For BaCaTi2O6 (Fm-3m), which biaxial strain in the (110) plane brings the band gap to 1.661 eV? We accept a result within 0.020 eV. Calculations are done with PBEsol, using SIESTA. Only 0, +1, +2 and +3 % can be used as settings.

The first run is at 0 %. It gives 1.783 eV. The first run used the setting at one end of the range, and its value came out too high. Only settings on one side remain, so +1 % is next. It gives 1.708 eV. From the last two runs, a linear estimate gives about +1.6 %. The closest setting we can use is +2 %. This gives 1.626 eV. No setting meets the target. +1 % and +2 % are neighbours, and 1.661 eV lies between their results. Neither result is within the tolerance. The closest is +2 %, with 1.626 eV. A straight line between the two results reaches 1.661 eV at about +1.6 %.